Which share of Ta replaced by V brings the lattice parameter c of TaC (rock salt) to 4.30 Å, within 0.02 Å? Calculations with PET-MAD-S 1.6 in UPET can answer this. Calculations can only be run at the following settings: 0, 33.3, 66.7 and 100 %.

At 100 %, the calculation gives 4.15 Å. With the first run at the end of the available range giving a value that is too low, all remaining settings lie on one side of it. Of these, 66.7 % is tried next and gives 4.29 Å. This lies within the tolerance, so the search ends here.